From 11 crystals that contain oxygen, find one with an elastic constant C33 of 103.2 GPa, to within 8.0 GPa. Candidates are calculated singly with vdW-DF-C09 in SIESTA.

Earlier calculations give the following values of formation energy for the candidates.

```
candidate,formation energy (eV/atom)
SnPbO2 (P4/nmm),-1.295
NiH2O2 (P-3m1),-0.967
Li2VSbO6 (R-3),-2.089
Sr2SiO4 (I4/mmm),-3.172
LaScO3 (P-6m2),-3.395
ScAlIn2O6 (R3),-2.610
ScAlBi2O6 (R3),-2.312
CdH2O2 (P-3m1),-1.174
HfCdMoO6 (P312),-2.550
Li2SbPO6 (R-3),-1.866
Sr2PbO4 (I4/mmm),-2.212
```

For crystals that contain oxygen, earlier results suggest that a higher formation energy mostly comes with a lower elastic constant C33. The candidates are picked with this in mind.

Starting with ScAlIn2O6, the result is 234.3 GPa. Above the target: a higher formation energy is needed, and Li2SbPO6, at -1.866 eV/atom, gives 235.7 GPa. The result for Li2SbPO6 moved away from the target, against the rule of thumb, so formation energy is not all that counts. The search continues. Since the value is too high, the search moves to a higher formation energy. The choice is NiH2O2 (-0.967 eV/atom), which gives 102.7 GPa. That matches the target of 103.2 GPa, and the search stops after three runs.